## Finding a target band gap among crystals of four elements

Goal: a band gap of 2.66 eV, to within 0.10 eV. The candidates are 9 crystals of four elements. LDA calculations in GPAW are run for one at a time. All structures come from an earlier relaxation with PBE.

The mean atomic mass of each candidate is already known:

| candidate | mean atomic mass (u) |
|---|---|
| TaNbAg2O6 (R3) | 59 |
| In3SbPN (Imm2) | 85 |
| Mg5Zn3SeS7 (P3m1) | 39 |
| ZnBe3Se3S (R3m) | 45 |
| Ba2Zr2Se5S (Amm2) | 88 |
| Cd3Pb3B2C2 (P-6m2) | 100 |
| AlGa2BiP4 (Pm) | 62 |
| ZrSnPb2O6 (Fm-3m) | 72 |
| Na2TaNbO6 (R3) | 42 |

Earlier results for crystals of four elements show a trend. Those with a higher mean atomic mass mostly have a smaller band gap. This guides the choice.

We start with In3SbPN. The result is 0.00 eV. Below target, so the search turns to a lower mean atomic mass. Na2TaNbO6 has 42 u and gives 2.64 eV. That is close enough to 2.66 eV. The search ends after two runs.